### Tuning the maximum zone-centre phonon frequency without LO shift of BN (wurtzite) by biaxial strain in the (10-10) plane

I want to find the biaxial strain in the (10-10) plane at which BN (wurtzite) has a maximum zone-centre phonon frequency without LO shift of 1122.45 cm⁻¹, within 2.00 cm⁻¹. For this, I run PBE calculations in the unnamed code. My calculations are restricted to the settings -1, 0, +1 and +2 %, so I cannot evaluate any value in between.

The first run, at 0 %, gives 1109.79 cm⁻¹. The value is below the target, and one run does not show the direction. A second run at +2 % gives 1085.40 cm⁻¹. From a straight line through the last two results, I expect the target near -1.0 %. At -1 %, the nearest setting I can use, the result is 1123.58 cm⁻¹. This is close enough to 1122.45 cm⁻¹, so no further run is needed.

All runs described so far are summarized below in the order in which I carried them out.

| strain (%) | max. phonon at Γ, no LO shift (cm⁻¹) |
|---|---|
| 0 | 1109.79 |
| 2 | 1085.40 |
| -1 | 1123.58 |